Calculations with PBE in Quantum ESPRESSO seek the thickness of a film with (100) faces at which the band gap of Na3PSe4 (P-42_1c) equals 1.28 eV, within 0.03 eV. Runs can be made at 7.4, 11, 14.7 and 18.4 Å only.

The first run is made at 11 Å. The result is 1.49 eV. This is too high. One run does not show which way to go. A second run is made at 18.4 Å. It gives 1.29 eV. This is within the tolerance, and the search ended.